Using Quantum ESPRESSO 7.5 at the PBEsol level, we calculate the work function of 11 films with (010) faces that contain selenium one at a time until a value of 4.895 eV, within 0.060 eV, is found. The candidates are listed below together with their mean nearest-neighbour distance, as obtained in earlier calculations.

| candidate | crystal structure | film | mean nearest-neighbour distance (Å) |
|---|---|---|---|
| AuSe(010) | C2/m | 3.7 Å | 2.42 |
| Rb2Pd3Se4(010) | Fddd | 5.5 Å | 2.61 |
| Hf2V2SeO7(010) | – | 13 Å, Se at the surface | 1.99 |
| Sb4Te3Se3(010) | C2/m | 6.2 Å | 2.75 |
| Pb6Te3Se2S(010) | C2/m | 6.6 Å | 2.98 |
| PdSe2(010) | Pa-3 | 12.5 Å | 2.46 |
| Ti9Se2(010) | Pbam | 7.7 Å | 2.65 |
| Bi3SbTe4Se2(010) | Cm | 6.4 Å | 2.80 |
| Pb2TeSe(010) | Pmc2_1 | 22.6 Å | 2.97 |
| V2CoSe4(010) | C2/m | 6.7 Å | 2.32 |
| Ir2Se3(010) | Pbcn | 12.6 Å | 2.42 |

In the case of films with (010) faces that contain selenium, earlier work shows that a larger mean nearest-neighbour distance is largely associated with a smaller work function, and the search is steered accordingly. For the first candidate, Pb2TeSe(010), the calculated work function is 3.618 eV. With the value too low, a smaller mean nearest-neighbour distance is sought, and AuSe(010) (2.42 Å) is selected. It returns 4.408 eV. A linear estimate from the last two results suggests that the target corresponds to a mean nearest-neighbour distance near 2.08 Å. The nearest remaining candidate is Hf2V2SeO7(010), with 1.99 Å, which yields 5.205 eV. With the value too high, a larger mean nearest-neighbour distance is sought, and V2CoSe4(010) (2.32 Å) is selected. It returns 4.898 eV. As this matches the target within the tolerance, the crystal sought has been found and the search terminates.